Mean nearest-neighbour distance of SiO2 (I-4m2) and the biaxial strain in the (100) plane required for a given value

The task is to find the biaxial strain in the (100) plane at which SiO2 (I-4m2) has a mean nearest-neighbour distance of 1.620 Å, to within 0.001 Å. The answer is sought through PET-OMat-S+D3(BJ) calculations in UPET 0.3.1. Results can be obtained at -1.5, -0.75, 0, +0.75 and +1.5 % and at no other setting.

Starting at 0 %, one obtains 1.625 Å. It is known that stretching a crystal usually moves its atoms apart. With the current value too high, the appropriate next setting is therefore -1.5 %, giving 1.620 Å. That result lies within the tolerance, and the search is complete.